The search covers 11 crystals of space group P3m1. Target: a minimum optical phonon frequency of 65 cm⁻¹, within 2 cm⁻¹. Each candidate is calculated in turn, with LDA in CP2K 2026.2.

Below, each candidate appears with its known mean atomic mass.

```
candidate   mean atomic mass (u)
In4Te2SeS                  103.2
Ga3AlAs4                    67.0
AlSbAsP                     63.7
Ga4Te2SeS                   80.6
ZnCdO2                      52.4
TiSnTeS3                    65.1
SiGe2                       57.8
AlBSbAs                     58.6
GaInTeSe                    97.8
Al4Te2SeS                   59.3
Al2InBiAs2                  87.9
```

For crystals of space group P3m1, mean atomic mass and minimum optical phonon frequency tend to move in opposite directions. Earlier results show a higher mean atomic mass mostly paired with a lower minimum optical phonon frequency. This steers the choice. Candidate one is GaInTeSe. Result: 18 cm⁻¹. The result is too low. Next is SiGe2, with a lower mean atomic mass (57.8 u). It gives 66 cm⁻¹. This is the crystal sought. The search ends.